The aim is to find, among 13 crystals of space group P3m1 that contain fluorine, one whose volume per atom is 16.1 Å³ to within 0.3 Å³. Each candidate is calculated in turn with SevenNet-0, using SevenNet 0.13.0.

We already have the mean atomic mass for all candidates, as listed below.

```
candidate	mean atomic mass (u)
Li2ClF	17.08
RbTlSnF6	58.06
MgCuNF	30.21
CsTlSnF6	63.33
MgHgNF	64.47
KTlSnF6	52.91
BaSrPbF6	60.68
Hg2AsF	123.78
MgZnNF	30.67
Cu2IF	68.25
CsTiTlF6	55.46
MgCdNF	42.43
TlAuSnF6	70.45
```

For crystals of space group P3m1 that contain fluorine, earlier calculations suggest that the mean atomic mass and the volume per atom tend to rise together: a higher mean atomic mass mostly means a larger volume per atom. That guides which candidate to try.

1. Our first calculation is for Hg2AsF and gives 23.8 Å³.
2. The value lies above the target, and KTlSnF6, whose mean atomic mass of 52.91 u is lower, is tried next. The result is 17.5 Å³.
3. Drawing a straight line through the last two points, the target should sit at a mean atomic mass near 37.16 u. The closest remaining candidate is MgCdNF at 42.43 u, which gives 15.8 Å³.

That fits the target of 16.1 Å³, so this crystal is the answer.